### MgZnO2 (P3m1): choosing the biaxial strain in the (11-20) plane to reach a given volume per atom

At what biaxial strain in the (11-20) plane does the volume per atom of MgZnO2 (P3m1) come to 11.963 Å³, within 0.020 Å³? Calculations with PBEsol in VASP provide the answer. Only a fixed set of settings could be run, namely 0, +1, +2 and +3 %.

The first run, at 0 %, gave 11.856 Å³. It is known that stretching a crystal usually gives it more volume. Because the current value was too low, this pointed to +2 % as the next setting, and the run there gave 12.092 Å³. According to a linear estimate, the target lies at about +0.9 %. The run at +1 %, as close to this as the settings allow, gave 11.970 Å³. This meets the target: at +1 %, the value is 11.970 Å³. The search took three runs.